Screening sheets that contain selenium by electron affinity

Among 9 sheets that contain selenium, we want one with an electron affinity of 4.57 eV, give or take 0.07 eV. The calculations use r2SCAN+D3(BJ) in GPAW 26.7.0 and treat one candidate per run. The crystal structures were relaxed beforehand with PBE+D3(BJ), a different method from the one used for these values. The following table gives the band gap for each candidate, as obtained in earlier calculations.

| candidate | form | band gap (eV) |
|---|---|---|
| HgSnSe2 | single layer | 1.615 |
| SnSe2 | single layer | 1.052 |
| Bi2Se3 | 3 layers | 0.596 |
| Al2SeS | single layer | 2.400 |
| GeSnSe2S2 | 2 layers | 0.445 |
| GaSe | 3 layers | 1.736 |
| GeSnSe4 | 2 layers | 0.226 |
| InSe | turned 180°, Se over a hollow | 1.399 |
| Sb2Se3 | single layer | 0.830 |

To choose the next candidate, the workflow relies on earlier results for sheets that contain selenium: in these, a larger band gap mostly comes with a smaller electron affinity.

Our first calculation, for GeSnSe2S2, gives an electron affinity of 5.58 eV.

Too high, so we choose a larger band gap. The next candidate is InSe (1.399 eV), which gives 4.48 eV.

The target lies above this result, so the search continues with SnSe2, which has a smaller band gap of 1.052 eV. It yields 5.24 eV.

The search ends here without a match. Judging from the results so far and the rule that guided the search, the crystal we want should have a band gap between 1.052 eV and 1.399 eV, but none of the untried candidates falls in that range. The closest result was that of InSe, at 4.48 eV.